## Dependence of the mean nearest-neighbour distance of WMoS4 (P-3m1) on biaxial strain in the (0001) plane

For WMoS4 (P-3m1), the biaxial strain in the (0001) plane is adjusted until the calculated mean nearest-neighbour distance lies within 0.001 Å of 2.391 Å. All runs use PBE+D3(BJ) in VASP. The set of permitted settings is restricted to -3, -2, -1 and 0 %.

Starting at 0 %, the result is 2.403 Å. The current result is too high, and stretching a crystal usually moves its atoms apart. The search therefore moves to −1 %. Result: 2.397 Å. A straight line through the last two runs reaches the target at about −2.0 %. The nearest available setting is −2 %, which gives 2.391 Å. The deviation from 2.391 Å is within the tolerance. The search is complete after three runs.